This section describes a search for the pressure that brings the lattice parameter a of CoPdO2 (R-3m) to 2.82 Å, within 0.01 Å. All runs use optB88-vdW in CP2K 2026.2. Runs can be carried out at 0, 3, 6 and 12 GPa only.

At 0 GPa, the starting point, the calculation returns 2.86 Å.

With the value too high, the relation that pressure usually shortens the lattice parameters determines the side on which to continue. The run at 6 GPa returns 2.82 Å.

This result is within the tolerance, and the search ends after two runs.